The task is to find, among 9 crystals with the Heusler structure, one whose density is 7.61 g/cm³ to within 0.20 g/cm³. Each candidate is calculated in turn with PBEsol in VASP 6.6.1. We already know the mean atomic mass of all candidates:

| candidate | mean atomic mass (u) |
|---|---|
| Li2MgIn | 38 |
| TiAl2Ru | 51 |
| MgNi2Ge | 54 |
| ZnAg2Sn | 100 |
| TbInAu2 | 167 |
| ScZn2Ru | 69 |
| LiLuCu2 | 77 |
| MnCo2Si | 50 |
| TiTaCu2 | 89 |

We can be guided by a trend seen before in crystals with the Heusler structure: those with a higher mean atomic mass mostly have a higher density.

For the first candidate, ZnAg2Sn, we obtain a density of 9.10 g/cm³. Since the value is too high, we look for a lower mean atomic mass. LiLuCu2, at 77 u, gives 7.97 g/cm³. The linear estimate from the last two results is a mean atomic mass of about 70 u. We take ScZn2Ru, whose mean atomic mass of 69 u is nearest, and obtain 7.73 g/cm³. The result fits the target of 7.61 g/cm³, so this is the crystal we wanted. In all, the search took three runs.